# A worked search: the defect formation energy of point defects in crystals that contain aluminium

In this example we had 10 point defects in crystals that contain aluminium and wanted to find one with a defect formation energy of 0.86 eV, within 0.10 eV. We calculated the defect formation energy with r2SCAN in VASP, one candidate at a time. For each candidate, the maximum shift of a host atom was available from earlier calculations, and we gathered these values into the table below.

| candidate | crystal structure | defect | max. shift of a host atom (Å) |
|---|---|---|---|
| Al4GaSb5 | Imm2 | Ga-on-Al antisite (site 1 of 2), cell of 30 atoms | 0.0 |
| AlInO3 | R3c | O vacancy, cell of 39 atoms | 0.4 |
| MgAl2 | Cmmm | Al vacancy (site 3 of 3), cell of 35 atoms | 0.3 |
| Al6Cu3Pt | P3m1 | Cu vacancy (site 2 of 3), cell of 29 atoms | 0.1 |
| GaAlP2 | R3m | P vacancy (next to 1 Al and 3 Ga), cell of 31 atoms | 0.3 |
| AlMoB | Cmcm | Mo-on-Al antisite, cell of 30 atoms | 0.1 |
| Al2Au | antifluorite | Al interstitial, cell of 25 atoms | 0.1 |
| Al2RhIr | P4/mmm | Al-on-Rh antisite, cell of 32 atoms | 0.1 |
| AlGa2InSb4 | Cm | Al-on-Ga antisite (site 1 of 2), cell of 32 atoms | 0.0 |
| Ti3Al8Mo | Amm2 | C interstitial, cell of 37 atoms | 0.1 |

We used a trend seen in earlier results for point defects in crystals that contain aluminium: those with a larger maximum shift of a host atom mostly had a higher defect formation energy. This guided which candidate we picked.

1. As the first candidate we took the O vacancy in AlInO3. The result was 5.33 eV.
2. The result was above the target. We therefore picked the Cu vacancy in Al6Cu3Pt, with a smaller maximum shift of a host atom of 0.1 Å, and got 0.51 eV.
3. This was too low, so next we chose a crystal with a larger maximum shift of a host atom: the Al vacancy in MgAl2, whose maximum shift of a host atom is 0.3 Å. It gave 0.86 eV.

Its result fell within the tolerance of the target, and we ended the search after three runs.